Which of 11 crystals that contain tin has a Grüneisen parameter of 1.2, within 0.1? To find out, the Grüneisen parameter is calculated with PBEsol in Quantum ESPRESSO 7.5 for one candidate at a time.

The following table gives the shear modulus for each candidate. All values come from earlier calculations.

| candidate | structure | shear modulus (GPa) |
|---|---|---|
| YAu2Sn | Heusler | 18.50 |
| ZrNiSn | half-Heusler | 80.03 |
| SnPb3Te4 | Pm-3m | 28.24 |
| YSn3 | Cu3Au type | 21.56 |
| Ag3Sn | Cu3Au type | 27.72 |
| Si2SnPbO8 | Cmmm | 107.21 |
| GeSnO4 | I4_1md | 94.43 |
| SnPb3 | Cu3Au type | 12.83 |
| PtSn | NiAs type | 47.79 |
| SiSn2 | I4_1/amd | 36.22 |
| MgAgPdSn | F-43m | 26.94 |

We know from earlier results that, within crystals that contain tin, a higher shear modulus usually comes with a smaller Grüneisen parameter, and we let this guide the choice. Starting with PtSn, we obtain a Grüneisen parameter of 2.0. This is too high, so the next candidate should have a higher shear modulus. We take GeSnO4, with a shear modulus of 94.43 GPa, and obtain 1.2. With this value inside the tolerance, the search is complete after two runs, and this crystal is the one sought.